At which biaxial strain in the (100) plane does the band gap of Na2TiNiO4 (P2/m) reach 2.203 eV, within 0.006 eV? Calculations with RPBE+U in VASP answer this. Before these calculations, the structures had been relaxed with PBE. Runs can only be done at -0.75, 0, +0.75 and +1.5 %.

The first run, at 0 %, gives 2.243 eV.

That is too high. One run does not show which way to go, so a second run is made at +1.5 %. It gives 2.327 eV.

A linear estimate from the last two runs points to about −0.71 %. The closest setting on offer is −0.75 %. It gives 2.199 eV.

That meets the target within the tolerance, so the search finishes with three runs.